Find the strain along [1-100] under uniaxial stress for which the uniaxial stress of P (R-3m) equals 1.25 GPa, within 0.10 GPa. The calculations use r2SCAN+D3(BJ) and run in VASP. Only the following settings can be computed: -1, -0.5, +0.5 and +1 %.

First, a run at -0.5 %. This gives -0.78 GPa.
We have a value that is too low. It is known that more stretching needs more tensile stress. This points to +1 % as the next setting. That run gives 1.29 GPa.
The result lies within the tolerance. We are done after two runs.